**Finding the biaxial strain in the (001) plane at which Si3GeSnC3 (C2) reaches a wanted density**

I search for the biaxial strain in the (001) plane at which the density of Si3GeSnC3 (C2) comes to 4.491 g/cm³, accepting a deviation of 0.020 g/cm³. Each run is a PET-OMAD-S calculation in UPET 0.3.1. The settings available to me are 0, +1.5, +3 and +4.5 %, and nothing in between.

A first run at 0 % yields 4.702 g/cm³. The result is too high. I know that stretching a crystal usually lowers its density, so the next setting is +3 %. It gives 4.522 g/cm³. The last step went the right way but not far enough, so I go on to +4.5 %. It gives 4.435 g/cm³. No setting meets the tolerance. +3 % and +4.5 % are neighbours and bracket the target of 4.491 g/cm³, yet both miss it. I take +3 % as the closest, with 4.522 g/cm³, and note that linear interpolation puts the target at about +3.5 %.